Crystals of space group P-4m2: screening by band gap

Which of 9 crystals of space group P-4m2 has a band gap of 1.393 eV, within 0.070 eV? The band gap is calculated with r2SCAN+D3(BJ) in GPAW 26.7.0, one candidate at a time.

Known formation energy of the candidates, from earlier calculations:

| candidate | formation energy (eV/atom) |
|---|---|
| GaAlP2 | -0.62 |
| MgCdTe2 | -0.78 |
| ZnHgSe2 | -0.53 |
| ZnCdTe2 | -0.52 |
| HgCdTe2 | -0.36 |
| ZnCdSe2 | -0.77 |
| MgZnCl4 | -1.75 |
| GaBP2 | -0.26 |
| MgAu2F12 | -1.34 |

In earlier results for crystals of space group P-4m2, those whose formation energy is higher mostly have a smaller band gap. The selection follows this rule, restricted to crystals of space group P-4m2. HgCdTe2 comes first and gives 0.406 eV. Below target, so a lower formation energy is needed. MgCdTe2, at -0.78 eV/atom, gives 2.082 eV. A straight line through the last two results puts the target at a formation energy of about -0.61 eV/atom. GaAlP2 comes nearest among those left (-0.62 eV/atom) and gives 1.909 eV. This is too high, so a crystal with a higher formation energy is next: ZnCdTe2, with -0.52 eV/atom. It gives 1.449 eV. ZnCdTe2 meets the target with 1.449 eV, after four runs.